Finding the biaxial strain in the (001) plane that gives Al3SbAsP (Cm) a chosen minimum direct gap

Here is our question. At which biaxial strain in the (001) plane does the minimum direct gap of Al3SbAsP (Cm) reach 0.996 eV, within 0.010 eV? We answer it with PBE calculations in GPAW 26.7.0. The structures used here were not relaxed with the same method. They were relaxed beforehand with PBEsol. Only the following settings can be chosen for a run: 0, +1.5, +3 and +4.5 %.

At 0 %, the first calculation yields 0.881 eV. A result that is too low at the outermost setting leaves only one direction open. The subsequent run therefore used +3 %, for which the value was 1.026 eV. One result is above the target and one is below. They come from 0 % and +3 %. So we run at +1.5 %, between them, and obtain 0.956 eV. Between +1.5 % and +3 % there are no more settings to try. The target of 0.996 eV sits between their two results. Both results fall outside the tolerance. We report +3 % as the closest, with 1.026 eV. A straight line through both results meets the target near +2.4 %.